The biaxial strain in the (001) plane is sought at which TaAlO4 (C2/c) has a mean nearest-neighbour distance of 1.8520 Å, with a tolerance of 0.0010 Å. Calculations with PBEsol in GPAW decide the question. Only the settings 0, +0.75, +1.5 and +2.25 % can be computed.

Starting at 0 %, the result is 1.8581 Å.

An extreme setting was used first and gave a value above the target. The search is thus confined to the settings on the opposite side, of which +0.75 % is taken next. It yields 1.8523 Å. The tolerance is met, and no further runs are needed. The search took two runs.